For CdCu3SiSnO8 (R3m), where does the density hit 6.26 g/cm³, to within 0.01 g/cm³, as we vary the biaxial strain in the (0001) plane? We find out with PBEsol in the unnamed code. What we have to work with is a fixed set of settings, namely -3, -2, -1 and 0 %.

The first run is at -2 %, and it comes out at 6.21 g/cm³.

The value so far is too low, and since stretching a crystal usually lowers its density, the next setting to try is -3 %, which gives 6.26 g/cm³. That meets the target. At -3 % we have 6.26 g/cm³, and it took two runs to get there.